To find a crystal among 12 films with (010) faces that contain selenium with an ionisation energy of 5.01 eV to within 0.05 eV, sequential r2SCAN calculations were carried out in GPAW. Earlier calculations had provided the band gap for every candidate, as summarised in the following table.

\begin{tabular}{lrrr}
\hline
candidate & crystal structure & film & band gap (eV) \\
\hline
Ge6TeSe5(010) & Cm & 17.8 Å & 0.8 \\
Cd2TeSe(010) & Pmn2\_1 & 8.9 Å & 1.7 \\
ZnCu2GeSe2S2(010) & Pmn2\_1 & 13.2 Å & 0.9 \\
ZnCd2Te2Se(010) & Imm2 & 4.4 Å & 1.9 \\
Zn5Te4Se(010) & Cm & 8.5 Å & 2.3 \\
ZnCdSeS(010) & Pmc2\_1 & 14.1 Å & 1.9 \\
ZnCdSe2(010) & Pmc2\_1 & 14.4 Å & 1.7 \\
Sn3Te2Se(010) & C2/m & 13.1 Å & 0.7 \\
Zn3SeS2(010) & Imm2 & 17.3 Å & 2.5 \\
Cd3Se2S(010) & Cmc2\_1 & 3.7 Å & 2.2 \\
ZrHfSe4(010) & P2\_1/m & 4.0 Å & 1.8 \\
Pb3TeSe2(010) & C2/c & 19.8 Å & 0.6 \\
\hline
\end{tabular}

The selection relied on a trend observed earlier for films with (010) faces that contain selenium: where the band gap was larger, the ionisation energy was mostly higher as well.

We began with ZnCd2Te2Se(010), which gave 5.46 eV.

To lower the result, we selected Cd2TeSe(010), whose band gap of 1.7 eV was smaller, and obtained 5.72 eV.

The value for Cd2TeSe(010) did not follow the rule of thumb and lay further from the target. The band gap alone thus did not decide the outcome, and the search proceeded. Since the value exceeded the target, the next candidate was chosen with a smaller band gap. The calculation for Ge6TeSe5(010) (0.8 eV) yielded 4.98 eV.

This value fell within the tolerance, so the crystal was accepted and the search was concluded.